This section describes a search: at which thickness of a film with (010) faces does the electron affinity of MgZn2O3 (Imm2) come to 4.498 eV, within 0.030 eV? The calculations were done with PBE, using VASP 6.6.1. Keep in mind that calculations can be run only at 4.9, 9.8, 14.7 and 19.6 Å, so the answer has to be one of these settings.

At 19.6 Å, the first calculation gives 4.599 eV. Because the first run already sat at the end of the range and came out too high, every remaining setting lies on one side of it. We therefore continued with 14.7 Å and obtained 4.517 eV. The run at 14.7 Å, with 4.517 eV, is within tolerance, so 14.7 Å is the answer. In total we needed two runs.